Using PBE in VASP 6.6.1, we look for the strain along [11-20] under uniaxial stress that brings the volume per atom of KScTeS (R3m) to 27.705 Å³, with a tolerance of 0.020 Å³. The available settings are limited to -1.5, -0.75, 0, +0.75 and +1.5 %.

Our first try is at 0 %, which gives 27.809 Å³.

Our current value is too high, and stretching a crystal usually gives it more volume. The search therefore moves to −1.5 %, which gives 27.593 Å³.

A straight line through the last two runs reaches the target at about −0.72 %. The nearest setting available is −0.75 %, which gives 27.701 Å³.

This is close enough to the target, and no further runs are needed.